### Strain along [100] under uniaxial stress as a means of fixing the mean nearest-neighbour distance of Au3PdSn4 (P2/m)

This experiment determines, with PET-OMat-S in UPET 0.3.1, the strain along [100] under uniaxial stress at which Au3PdSn4 (P2/m) has a mean nearest-neighbour distance within 0.002 Å of 2.823 Å. Only the settings -2, -1, 0, +1 and +2 % are available for the calculations.

Run 1, at 0 %, gives 2.801 Å.

The current result is too low. It is known that stretching a crystal usually moves its atoms apart, so the search moves to +2 %, where the value is 2.824 Å.

This is within the tolerance, and the search ends.

Interpolated between neighbouring runs, exactly 2.823 Å falls at about +1.91 %.